**Matching a target ionisation energy within a set of films with (11-20) faces that contain oxygen**

In this exercise, we search 10 films with (11-20) faces that contain oxygen for one with an ionisation energy of 4.69 eV, to within 0.10 eV. Each candidate is calculated separately with PBE in the unnamed code. Earlier calculations give the mean nearest-neighbour distance of each candidate, listed in the table below.

| candidate | crystal structure | film | mean nearest-neighbour distance (Å) |
|---|---|---|---|
| Li2NbBiO6(11-20) | R-3 | 7.9 Å | 1.947 |
| AlBiO3(11-20) | R3c | 8.1 Å | 1.925 |
| MgO(11-20) | wurtzite | 6.6 Å | 1.932 |
| SrCeO3(11-20) | P3m1 | 3.9 Å | 2.156 |
| Zn3CdO4(11-20) | P3m1 | 8.4 Å | 1.972 |
| AlInCu2O4(11-20) | P-3m1 | 7.8 Å | 1.890 |
| Li2TaSbO6(11-20) | R-3 | 5.2 Å | 1.919 |
| LiNbO3(11-20) | R3c | 7.8 Å | 1.877 |
| AlGaO3(11-20) | R-3 | 9.9 Å | 1.864 |
| MgAlInO4(11-20) | R3m | 8.3 Å | 1.927 |

For films with (11-20) faces that contain oxygen, a larger mean nearest-neighbour distance mostly goes with a lower ionisation energy, according to earlier results. This helps us decide which candidate to try.

The first candidate is AlGaO3(11-20), and its ionisation energy comes out as 7.05 eV.

The result is above the target. We therefore pick a crystal with a larger mean nearest-neighbour distance, Zn3CdO4(11-20) (1.972 Å), and get 5.84 eV.

That is too high, so the next candidate should have a larger mean nearest-neighbour distance: SrCeO3(11-20), with 2.156 Å. It gives 4.48 eV.

This is where the search stops without a match. Going by the results so far and the rule we used to pick candidates, the crystal we want should have a mean nearest-neighbour distance between 1.972 Å and 2.156 Å. None of the untried candidates falls in that window. The closest we got was SrCeO3(11-20), with 4.48 eV.